## Finding the strain along [010] under uniaxial stress that gives PdPt3Si3Ge (Pm) a chosen density

This section determines the strain along [010] under uniaxial stress that brings the density of PdPt3Si3Ge (Pm) to 11.682 g/cm³ within 0.005 g/cm³. The calculations use PBEsol in GPAW 26.7.0. We can run the calculation only at -3.6, -2.4, -1.2 and 0 %.

At 0 %, the starting point, the calculation yields 11.608 g/cm³. So far the value is too low. Given that stretching a crystal usually lowers its density, the search turns to −1.2 %, where the calculation yields 11.643 g/cm³. A straight line through the two latest runs meets the target near −2.5 %. The closest setting on offer is −2.4 %. It returns 11.684 g/cm³. This lies within the tolerance, and the search ends after three runs.